**Search over biaxial strain in the (001) plane for a target volume per atom in AlAgTeSe (Cc)**

This section describes a search for the biaxial strain in the (001) plane that brings the volume per atom of AlAgTeSe (Cc) to 27.5 Å³, within a tolerance of 0.1 Å³. All runs used PBE in VASP. The setting can take only the values -3.6, -2.4, -1.2 and 0 %, and no other values were available for the calculations.

A first run at 0 % gives 28.2 Å³. Our value is too high. We know that stretching a crystal usually gives it more volume, so the next setting to try is -1.2 %, and it yields 28.0 Å³.

The linear estimate based on the last two runs is about -4.2 %. At -3.6 %, the nearest setting available, the result is 27.5 Å³. The result falls within the tolerance, which completes the search after three runs.